Target: a minimum direct gap of 2.5 eV (tolerance 0.1 eV) for SiGe5N8 (Pm), adjusted through the pressure. Method: PBE, CP2K 2026.2. The computed settings are restricted to 0, 5, 10 and 20 GPa.

The first run, at 0 GPa, gives 2.2 eV.

An end setting was used first and its value is too low. Only one side is left to search, and 5 GPa comes next, with 2.5 eV.

This meets the target within the tolerance, so the search terminates.